## Selecting one of the crystals of three elements by its cohesive energy

A cohesive energy of 5.535 eV/atom, within 0.070 eV/atom, is sought among 14 crystals of three elements. Candidates are calculated one after another with PBEsol in VASP. The geometries come from an earlier relaxation with r2SCAN. For all candidates, the mean atomic mass is known in advance. The values are as follows.

```
candidate  structure  mean atomic mass (u)
B2AsP             Cm                  31.9
ZnCdO2         P-4m2                  52.4
MgBeC4          Cmmm                  13.6
MgAs2O6         C2/m                  30.0
SiC3N4            Pm                  15.0
AlAgO2          R-3m                  41.7
Si4GeC5         P3m1                  24.5
Ca2MgO3        P-3m1                  25.4
MgZnO2         P-4m2                  30.4
MgSb2O6         C2/m                  40.4
B4AsP3            Cm                  26.4
SiCN2         Pmn2_1                  17.0
AlCuO2          R-3m                  30.6
GaAlN2        Pmc2_1                  31.2
```

Among crystals of three elements, a higher mean atomic mass mostly goes with a lower cohesive energy, according to earlier results. The search made use of this.

MgZnO2 is calculated first. Its cohesive energy comes out as 4.559 eV/atom. The value is too low. The search moves to a lower mean atomic mass. SiCN2, with 17.0 u, gives 6.117 eV/atom. From the last two results, a linear estimate gives a mean atomic mass of about 22.0 u. The next candidate is Si4GeC5, with 24.5 u. It gives 6.653 eV/atom. For Si4GeC5, the value went the wrong way. So the mean atomic mass alone does not decide the result. The search goes on. Being too high, this points towards a higher mean atomic mass. The candidate MgAs2O6, with a mean atomic mass of 30.0 u, gives 4.688 eV/atom. By a linear estimate, the target lies at a mean atomic mass of about 27.6 u. The nearest candidate left is B4AsP3 (26.4 u). It gives 5.541 eV/atom. This crystal is therefore the one sought.